Which of 14 crystals that contain cobalt has a volume per atom of 19.7 Å³, within 0.4 Å³? The volume per atom is determined for one candidate at a time with VASP using PBE.

Each candidate's mean atomic mass, known from the outset, is collected in the table that follows.

| candidate | structure | mean atomic mass (u) |
|---|---|---|
| VCoNiSi6 | I4mm | 37 |
| MnCoO3 | R-3 | 32 |
| Co3Ni3WMo | P-6m2 | 79 |
| Mn6Co16Ge7 | Fm-3m | 61 |
| MnCoRh6 | P-6m2 | 91 |
| La2HfCo16 | R3m | 74 |
| CoNiGe6As6 | P2_1 | 72 |
| MnCoNi2B4 | Pm | 34 |
| Co2Si | Pnma | 49 |
| Zr4Co7Ge6 | Im-3m | 71 |
| Zr2Co3Pd3 | P6_3/mmc | 85 |
| Tm6CoRh | Pmc2_1 | 147 |
| Sm3Mn4Co7B4 | Cmmm | 63 |
| ErYCoGe2 | C2/m | 92 |

The choice of candidates was guided by earlier results for crystals that contain cobalt, in which a higher mean atomic mass is mostly accompanied by a larger volume per atom. The first candidate is MnCoRh6, whose volume per atom comes out as 13.6 Å³. Because the last value is too low, Tm6CoRh is chosen next for its higher mean atomic mass of 147 u, yielding 25.0 Å³. As the result exceeds the target, the search turns to a crystal with a lower mean atomic mass, namely ErYCoGe2 (92 u), and obtains 19.6 Å³. As this result meets the target within the tolerance, this crystal is the one being looked for, and the search was complete after three runs.